Which biaxial strain in the (001) plane brings the minimum direct gap of SiGe5N8 (Pm) to 2.195 eV, within 0.020 eV? Calculations with LDA, done in CP2K, settle this. These calculations start from structures relaxed with another method, PBEsol. Only the settings -2.4, -1.2, 0, +1.2 and +2.4 % can be computed.

The first run, at 0 %, gives 2.510 eV.

This is too high. The direction is not yet known, so a second run is made at +2.4 %. It gives 2.207 eV. This is close enough. The search stops.